To find a crystal with a Young's modulus of 162.2 GPa (tolerance 5.0 GPa) among 11 crystals that contain lead, we calculated candidates individually with PBEsol in Quantum ESPRESSO 7.5.

For each candidate, the table below lists the volume per atom from earlier calculations.

```
candidate  structure  volume per atom (Å³)
Sc3PbSe4       Pm-3m                21.930
BaPb2S3        P-3m1                27.752
SrGe2PbO6      Fm-3m                11.188
SrPb3S4        Pm-3m                25.833
YPd2Pb       Heusler                19.467
Ba3PbSe4       Pm-3m                33.649
LaAlPbO4        I4mm                12.796
PbCl2       fluorite                27.609
GePb2       fluorite                29.613
GeSnPb2        P-4m2                34.680
LaPbS2        P4/mmm                25.272
```

In earlier results for crystals that contain lead, those with a larger volume per atom were mostly found to have a lower Young's modulus, and the candidates were selected accordingly. For LaPbS2, the first candidate, the calculated Young's modulus is 66.3 GPa. With the value below the target, we turned to YPd2Pb, whose volume per atom is smaller at 19.467 Å³, giving 72.7 GPa. Being too low, the value calls for a smaller volume per atom. For SrGe2PbO6, with 11.188 Å³, the result is 292.3 GPa. With the value above the target, we turned to LaAlPbO4, whose volume per atom is larger at 12.796 Å³, giving 160.8 GPa. Since its value matches the target of 162.2 GPa within the tolerance, this crystal is the one that was looked for.